## Tuning the transverse strain of ZrCdSeC (P3m1) through the strain along [0001] under uniaxial stress

To find the strain along [0001] under uniaxial stress at which ZrCdSeC (P3m1) attains a transverse strain of -0.184 %, within 0.040 %, we performed a series of SevenNet-l3i5 calculations with SevenNet. Since runs are possible only at -2, -1, +1 and +2 %, the answer is restricted to these values.

The first calculation, at -1 %, gives 0.224 %.

It is known that a crystal that is stretched in one direction usually shrinks across it. As the current result was too high, this pointed to +2 % as the next setting, and the run there gave -0.357 %.

The straight line defined by the last two results crosses the target at approximately +1.1 %, so the next run was made at +1 %, the nearest available setting. It yields -0.195 %.

This value lies within the tolerance, so the search was complete after three runs.

All calculations referred to in the preceding paragraphs are gathered in the table below, listed chronologically.

\begin{tabular}{lr}
\hline
strain (\%) & transverse strain (\%) \\
\hline
-1 & 0.224 \\
2 & -0.357 \\
1 & -0.195 \\
\hline
\end{tabular}